## Screening work functions of films that contain silicon

Using PBE in Quantum ESPRESSO 7.5, candidates from 16 films that contain silicon are calculated one after the other until one has a work function within 0.07 eV of 4.92 eV. Earlier calculations already give the mean nearest-neighbour distance of every candidate, listed below.

```
candidate,crystal structure,film,mean nearest-neighbour distance (Å)
TiSiGe(001),C2/c,8.7 Å,2.5332
WMoSi4(100),C2/m,7.9 Å,2.5472
LaScSi(100),I4/mmm,6.5 Å,2.9177
Ca4CdAgSi2(010),–,"8 Å, Cd at the surface",2.8548
CoNiSi4(101),P4/mmm,9.3 Å,2.3085
TiNiSiGe(100),Pmn2_1,7.7 Å,2.4321
Nb2SiC(110),P4/mmm,9.7 Å,2.2860
TiSi2(001),Fddd,4.3 Å,2.4781
Si4GeC3(010),Cm,4.8 Å,1.9136
NiPdSiGe(010),Pmc2_1,18.2 Å,2.3731
Mo5Si2C3(11-20),–,"7 Å, Si at the surface",2.2509
ZrTiSi2(100),Pmn2_1,5.6 Å,2.5025
WSi2(001),I4/mmm,15.7 Å,2.5822
ZrPtSi2(100),Pmn2_1,8.2 Å,2.5455
CaSi2(11-20),CdI2 type,5.8 Å,2.6662
HfTiSi4(010),Amm2,3.6 Å,2.4352
```

For films that contain silicon, past results show a larger mean nearest-neighbour distance usually together with a smaller work function. Candidates are picked accordingly.

A first calculation on WSi2(001) returns 4.50 eV. With the value too low, TiNiSiGe(100) comes next for its smaller mean nearest-neighbour distance of 2.4321 Å, and it gives 4.31 eV. Against expectation, TiNiSiGe(100) lands further from the target. Clearly mean nearest-neighbour distance is not the only factor, and the search continues. With the value too low, Mo5Si2C3(11-20) comes next for its smaller mean nearest-neighbour distance of 2.2509 Å, and it gives 4.74 eV. Below target, so the next pick is Si4GeC3(010), whose mean nearest-neighbour distance, 1.9136 Å, is smaller. Result: 4.96 eV. Found it. This crystal meets the tolerance after four runs.